**Screening crystals that contain tin for a target band gap**

Among 13 crystals that contain tin, which one has a band gap of 1.903 eV? The tolerance is 0.200 eV. Candidates are calculated one after another with HSE03 in VASP. All calculations start from structures that r2SCAN had already relaxed.

Below, the candidates are listed with their known mean atomic mass.

```
candidate                 mean atomic mass (u)
SnC (wurtzite)                              65
K2SnI6 (P4/mnc)                            106
Ge2SnO6 (C2/c)                              40
Sn3Te2Se (I4/mmm)                          115
ZrWSn2Se4S4 (C2/m)                          80
K2SnI6 (Fm-3m)                             106
HfSi2SnO8 (Immm)                            40
KSnI3 (cubic perovskite)                   108
CdSnTe2 (R3m)                              122
Ba2TiSnO6 (P4mm)                            54
ZrTiSn2S8 (C2/m)                            53
ZrSnS4 (Imma)                               56
HfSnO4 (P4/mmm)                             60
```

Earlier results indicate a rule for crystals that contain tin. Those with a higher mean atomic mass mostly show a smaller band gap. The search relies on this rule.

We start with Sn3Te2Se. The calculation gives 0.000 eV. The result falls short of the target. So we choose ZrWSn2Se4S4, whose mean atomic mass is lower at 80 u. Its result is 0.000 eV. This is too low. A crystal with a lower mean atomic mass is next: HfSi2SnO8, with 40 u. It gives 4.202 eV. The target is estimated at a mean atomic mass of about 62 u by a straight line through the last two points, and HfSnO4, with 60 u, is the closest remaining choice. It gives 1.998 eV. This is the crystal that was looked for. No further candidates need to be checked.